At which pressure does the lattice parameter b of Hf2WMoN4 (C2/m) reach 2.902 Å, within 0.001 Å? You answer this with PBEsol calculations in Quantum ESPRESSO. Only the settings 0, 1.5, 3 and 4.5 GPa are available for runs.

The search begins at 0 GPa, which gives 2.917 Å. The current value is too high. From physics we know that pressure usually shortens the lattice parameters, so 3 GPa is the sensible next choice. It yields 2.907 Å. Drawing a straight line through the last two results puts the target near 4.5 GPa. The run at 4.5 GPa, the nearest setting, gives 2.902 Å. That meets the target within the tolerance. The search ends here, after three runs.